## Finding the biaxial strain in the (001) plane that gives GaSb (zinc blende) a chosen strain normal to the plane

At which biaxial strain in the (001) plane does the strain normal to the plane of GaSb (zinc blende) reach -1.86 %, within 0.20 %? Calculations with optB86b-vdW in VASP answer this. Runs are possible only at -2, -1, +1 and +2 %.

The search starts at -2 %. The result is 1.81 %.

So far the value is too high. It is known that a crystal that is stretched in a plane usually gets thinner across it. This points to -1 % as the next setting. The result is 0.93 %.

Joined by a straight line, the last two runs reach the target at about +2.2 %. So the next run is at +2 %, the nearest setting available. It gives -1.88 %.

This is within the tolerance. The search ends.